## Biaxial strain in the (0001) plane needed for the target volume per atom of Al2PN (P3m1)

Using LDA in GPAW, we search for the biaxial strain in the (0001) plane at which the volume per atom of Al2PN (P3m1) equals 14.43 Å³ within 0.04 Å³. Only the settings -2, -1, 0, +1 and +2 % are available for runs.

Starting at 0 % gives 14.65 Å³. So far the result is too high, and stretching a crystal usually gives it more volume. The search therefore moves to −2 %, giving 14.23 Å³. A straight line through the last two results meets the target at about −1.0 %, so we run at the nearest available setting, −1 %, and get 14.45 Å³. The target, 14.43 Å³, is met within tolerance. Search complete.